We seek the biaxial strain in the (100) plane that brings the volume per atom of Zr5HfN6 (C2/m) to 11.55 Å³. The tolerance is 0.02 Å³. Calculations use PET-OMAD-S in UPET. Calculations are available only at -1, 0, +1 and +2 %.

Run one uses 0 % and gives 11.71 Å³.

So far the value is too high. The next setting is -1 %, chosen because stretching a crystal usually gives it more volume. It gives 11.56 Å³.

The result lies within the tolerance. The search ends after two runs.